**Finding the biaxial strain in the (0001) plane that gives InAu4Bi (R3) a chosen mean nearest-neighbour distance**

Using PET-OMat-S+D3(BJ) in UPET, I searched for the biaxial strain in the (0001) plane at which InAu4Bi (R3) has a mean nearest-neighbour distance of 2.8472 Å, with a tolerance of 0.0020 Å. For this part of the report, the only settings that could be modelled were -4.5, -3, -1.5 and 0 %.

I started at 0 %, which gives 2.8710 Å.

It is known that stretching a crystal usually moves its atoms apart. As the result up to this point was too high, this pointed towards −1.5 %, which gave 2.8691 Å.

The last step went the right way but not far enough, so the next run was further on, at −3 %. It gives 2.8471 Å.

Since this is within the tolerance, the search stopped at this point, having taken three runs.

An interpolation between the runs suggests that exactly 2.8472 Å corresponds to about −2.99 %.

The table below lists all of the runs described above, in the order in which they were carried out.

```
strain (%)  mean nearest-neighbour distance (Å)
0                                        2.8710
−1.5                                     2.8691
−3                                       2.8471
```